The aim is a mean nearest-neighbour distance of 2.628 Å for Nb2VSi5Ge (I4mm), within 0.002 Å. The pressure required is searched for with PBE in CP2K. No settings other than 0, 3, 6 and 9 GPa were considered in the runs.

Starting at 0 GPa, a value of 2.643 Å is obtained. The result is too high, and pressure usually brings the atoms closer together. The next setting is therefore 6 GPa, for which 2.614 Å is obtained.

A linear estimate from the last two runs places the target at about 3.1 GPa, so the nearest available setting, 3 GPa, is used. It gives 2.628 Å. The target is thus met within the tolerance after three runs.